Target density of states at the Fermi level: a search among crystals that contain titanium

The aim is to find, among 12 crystals that contain titanium, one with a density of states at the Fermi level of 0.15 states/eV per atom within 0.02 states/eV per atom. Candidates are calculated one by one using PBE in the unnamed code. Each candidate's volume per atom has already been calculated. The values are summarised in the table below.

| candidate | volume per atom (Å³) |
|---|---|
| La2TiAlSe6 (P4/mmm) | 24.39 |
| Y2TiAlO6 (P4/mmm) | 11.03 |
| TiNbMn2O6 (R3) | 11.34 |
| Ti2GaCuO6 (P4/mmm) | 11.38 |
| Ti3NbSi2Ge2 (Pm) | 15.75 |
| Ti3W3SiGe2 (P-62m) | 15.63 |
| Ca2TiRuO6 (Fm-3m) | 11.80 |
| Zr3TiAl3Ga (Pm) | 18.47 |
| TiC (rock salt) | 10.17 |
| TiRuPb2O6 (I4/m) | 12.53 |
| TiSi2 (Immm) | 14.20 |
| ScTiIn2O6 (I4/m) | 12.21 |

Among crystals that contain titanium, a larger volume per atom has mostly gone with a higher density of states at the Fermi level in earlier results. The search uses this to decide which candidate to try.

The calculation for Ti3NbSi2Ge2, the first candidate, yields a density of states at the Fermi level of 0.64 states/eV per atom. The result lies above the target. We therefore move to a smaller volume per atom and try TiC (10.17 Å³), which gives 0.15 states/eV per atom. That matches the target within the tolerance, and the search stops.